# Minimum direct gap across crystals that contain aluminium: search for a target value

Sought here is a crystal among 17 crystals that contain aluminium with a minimum direct gap of 5.85 eV, within 0.20 eV. Values come from PBE in SIESTA 5.4.2, one candidate at a time. Structures used here were relaxed beforehand with PBEsol. Listed below: the known mean atomic mass of all candidates.

| candidate | mean atomic mass (u) |
|---|---|
| Al2SbP (R3m) | 51.67 |
| MgAl2Se2S2 (I4_1md) | 42.90 |
| Sc2Al2InN5 (R-3m) | 32.87 |
| Al2GaAsP2 (P3m1) | 43.43 |
| ScAlO3 (I4/mcm) | 23.99 |
| Li2AlGaO4 (C2/m) | 21.82 |
| AlPO4 (P3_221) | 20.33 |
| Y2ScAlN4 (R3m) | 38.22 |
| Al6SbAs5 (P31m) | 54.86 |
| ScAlInN3 (I4mm) | 38.13 |
| SrZrAl2O6 (P4/mmm) | 32.88 |
| Y2AlGaN4 (Cm) | 41.32 |
| La2YAlO6 (P4/mmm) | 48.97 |
| Zn3Al2O6 (R3m) | 31.46 |
| YAl7N8 (Cmmm) | 24.36 |
| Al3P2N (Cmc2_1) | 26.15 |
| TaAlGe2O6 (P4/mmm) | 44.92 |

Among crystals that contain aluminium, earlier results show that a higher mean atomic mass mostly goes with a smaller minimum direct gap, and the choice follows this.

First up: ScAlInN3, with a minimum direct gap of 0.95 eV. Below target, so the search moves to a lower mean atomic mass: Li2AlGaO4 at 21.82 u gives 5.01 eV. With the value too low, AlPO4 is tried next for its lower mean atomic mass of 20.33 u. Result: 5.90 eV. That matches the target of 5.85 eV, so this is the crystal the search was looking for. Total: three runs.